For Sr2H2BrCl (P4mm), the pressure is to be found at which the electronic permittivity equals 4.09 within 0.03. To this end, a series of calculations is performed in Quantum ESPRESSO 7.5 with PBE+D2. The calculations were performed on crystal structures that had first been relaxed with PBEsol. Runs were possible at 0, 4, 8, 12 and 16 GPa only, and the discussion below is confined to these settings.

A first run is made at 0 GPa, yielding 3.78. With the initial run placed at the end of the range and its result lying below the target, every remaining candidate setting lies on a single side. Of these, 4 GPa is taken next, and it gives 3.96. The straight line defined by the last two results crosses the target at roughly 6.9 GPa. The run at 8 GPa, the nearest setting, gives 4.10. This lies within the tolerance, and the search therefore ends after three runs.